**Search over biaxial strain in the (001) plane for a chosen mean nearest-neighbour distance of Mn2ZnPd (P4/mmm)**

The question is at which biaxial strain in the (001) plane the mean nearest-neighbour distance of Mn2ZnPd (P4/mmm) reaches 2.6642 Å, within 0.0010 Å. This is answered by calculations with PBE in the unnamed plane-wave code. Runs can only be performed at the following settings: -1.2, 0, +1.2 and +2.4 %.

Starting at +2.4 %, the result is 2.6836 Å. The value so far is too high. Since stretching a crystal usually moves its atoms apart, the next run uses +1.2 %, which gives 2.6724 Å. The linear estimate based on the last two points is about +0.3 %. Since 0 % is the nearest setting that can be used, it was run next and yields 2.6639 Å. The result is close enough to the target of 2.6642 Å, and three runs were needed in total.

For reference, the complete set of runs is given below, in the order in which they were performed.

| strain (%) | mean nearest-neighbour distance (Å) |
|---|---|
| 2.4 | 2.6836 |
| 1.2 | 2.6724 |
| 0 | 2.6639 |